Of 10 crystals of space group P4/mmm, one with a Fermi velocity of 11.031 ×10⁵ m/s, within 0.300 ×10⁵ m/s, is sought. Each candidate is calculated in turn with LDA in SIESTA 5.4.2. Structural relaxation was done separately, with PBE. Already available for all candidates is the mean atomic mass:

```
candidate  mean atomic mass (u)
InAg                      111.3
Fe2CoPd                    69.3
ZnPt                      130.2
MnFeNi2                    57.0
InSn                      116.8
InAu                      155.9
TaVC2                      64.0
ZrTaC2                     74.0
Ti2CN                      30.4
InCu                       89.2
```

Earlier results for crystals of space group P4/mmm show that those with a higher mean atomic mass mostly have a higher Fermi velocity. This guides the choice among the candidates.

First candidate: InAu, with a Fermi velocity of 11.998 ×10⁵ m/s. Above the target, so the choice moves to a lower mean atomic mass. ZnPt (130.2 u) gives 11.153 ×10⁵ m/s. The target is 11.031 ×10⁵ m/s, and this crystal meets it. Total: two runs.